### Picking a crystal from the films that contain nitrogen by its electron affinity

Goal: among 11 films that contain nitrogen, one with an electron affinity of 4.112 eV, within 0.070 eV. I run WC in SIESTA on the candidates one after the other. The structures are not relaxed at this level. I took them from a PBEsol relaxation done beforehand. From earlier calculations I already have the band gap of each candidate:

| candidate | crystal structure | film | band gap (eV) |
|---|---|---|---|
| Sc3In2N5(110) | C2/m | 9.1 Å | 0.75 |
| BN(10-10) | – | 9 Å, B at the surface | 3.71 |
| CdSiN2(11-20) | R3m | 4.7 Å | 0.53 |
| AlGa2P2N(11-20) | P3m1 | 5.5 Å | 0.50 |
| Sc3Al2N5(010) | Immm | 8.8 Å | 0.73 |
| AlGaPN(11-20) | P3m1 | 5.2 Å | 1.05 |
| Al5GaN6(10-10) | P31m | 9.4 Å | 2.90 |
| AlB2N3(100) | I-4m2 | 5.4 Å | 1.94 |
| Ti2N2O(010) | Cmc2_1 | 12.0 Å | 2.11 |
| In2PN(110) | Pmc2_1 | 6.6 Å | 1.07 |
| Sc2InN3(001) | Immm | 19.2 Å | 0.46 |

Earlier results for films that contain nitrogen show that those with a larger band gap mostly have a smaller electron affinity. I use this to choose the next candidate.

The first candidate is BN(10-10), and its electron affinity comes out as 2.703 eV.

Below target. Next candidate: AlB2N3(100), band gap 1.94 eV, which is smaller. It gives 3.787 eV.

The last two results point, along a straight line, to a band gap near 1.41 eV. I ran In2PN(110), whose band gap is 1.07 eV, and got 4.097 eV.

This is within tolerance, so the search ends here after three runs.